## A crystal with a set effective electron mass among crystals that contain zinc

This search looks for an effective electron mass of 0.156 mₑ, within 0.010 mₑ, among 11 crystals that contain zinc, calculating one candidate at a time with GLLB-SC in GPAW. Before these calculations, all structures had been relaxed with PBEsol.

Earlier calculations give the minimum direct gap of each candidate:

| candidate | structure | minimum direct gap (eV) |
|---|---|---|
| ZnTe | zinc blende | 2.10 |
| Zn2BeHgTe4 | C2 | 1.67 |
| MgZnSe2 | P3m1 | 2.94 |
| Zn5TeSe2S2 | Imm2 | 1.75 |
| ZnPbSe2 | P3m1 | 2.15 |
| Zn3CdF8 | C2/m | 6.26 |
| ZnCdSe2 | P3m1 | 1.61 |
| Mg4ZnCdAs4 | Pm | 1.21 |
| ZnIn2S4 | spinel | 2.76 |
| Mg3ZnSeS3 | Pmm2 | 4.82 |
| ZnGeN2 | R-3m | 2.06 |

Within crystals that contain zinc, earlier results indicate that the effective electron mass is mostly larger where the minimum direct gap is larger. This guides which candidate comes next.

The first candidate is Mg3ZnSeS3, with an effective electron mass of 0.275 mₑ.

This is too high, so the next candidate has a smaller minimum direct gap: MgZnSe2, at 2.94 eV. It gives 0.165 mₑ.

That matches the target of 0.156 mₑ, so this is the crystal sought. The search ends after two runs.